The aim is to find the pressure at which TiWO5 (I4mm) has a band gap of 1.16 eV to within 0.02 eV, using r2SCAN in GPAW 26.7.0. Only 0, 4, 8, 12 and 16 GPa can be used as settings for the runs.

A first calculation at 8 GPa yields 1.24 eV. The value lies above the target, so a second point at 0 GPa was calculated to fix the direction. It gives 1.09 eV. The last two points, joined by a straight line, meet the target at about 3.7 GPa. We used 4 GPa, the nearest setting, which gives 1.16 eV. Close enough to 1.16 eV, so the search is complete.